At which pressure does the lattice parameter a of TiTaWN3 (Pm) reach 5.738 Å, within 0.001 Å? Calculations with r2SCAN in VASP answer this. The calculations are limited to 0, 1.5, 3 and 4.5 GPa.

The first run, at 0 GPa, gives 5.746 Å. The value so far is too high. Since pressure usually shortens the lattice parameters, the next setting is 1.5 GPa, which gives 5.738 Å. That matches 5.738 Å within tolerance, so the search stops here, after two runs.